Here we search for the strain along [100] under uniaxial stress that gives FePt3 (P4/mmm) a volume per atom of 14.079 Å³, within 0.005 Å³. Each run is a calculation with LDA in VASP 6.6.1. Only the settings -0.8, 0, +0.8 and +1.6 % can be used for the runs, so we have to pick from this list.

At 0 %, the first calculation gives 14.041 Å³. Our result is too low, so we need to move the setting. We know that stretching a crystal usually gives it more volume. That points us to +1.6 %, which gives 14.112 Å³. A straight line through the last two runs reaches the target at about +0.86 %. The nearest setting available is +0.8 %, and it gives 14.076 Å³. This falls within the tolerance, so the search is finished.